The volume per atom of CrGe2Se3 (Immm) is to reach 19.3 Å³, within 0.2 Å³, by a suitable choice of share of Se replaced by S. Calculations with PET-OMat-S in UPET find it. Runs are possible only at 0, 33.3, 66.7 and 100 %.

We begin at 33.3 % and obtain 20.7 Å³. One run above the target fixes no direction, so a second is made at 100 %, giving 18.7 Å³. The last two runs, joined by a straight line, meet the target at about 80 %. At 66.7 %, the nearest setting, the result is 19.6 Å³. Between 66.7 % and 100 % the result passes 19.3 Å³, but no available setting lies within the tolerance. Best: 66.7 %, giving 19.6 Å³. A straight line through the two results gives about 78 % for 19.3 Å³.